**Biaxial strain in the (0001) plane as a control on the band gap of ZnSe (P6_3mc)**

This search looks for the biaxial strain in the (0001) plane that brings the band gap of ZnSe (P6_3mc) to 2.743 eV within 0.020 eV. All runs use PBE0@PBE in GPAW. Structures used here come from an earlier relaxation with PBEsol. Only the settings 0, +1.2, +2.4 and +3.6 % were available for the runs.

The search begins at 0 %, with a result of 3.169 eV. Starting at the edge of the range produced a result that was too high. The search therefore continues on the one remaining side with +1.2 %, for which the calculation gives 3.053 eV. Linear estimation from the last two runs gives about +4.4 %. At +3.6 %, the closest setting available, the result is 2.757 eV. That result lies close enough to 2.743 eV, so no further run is needed.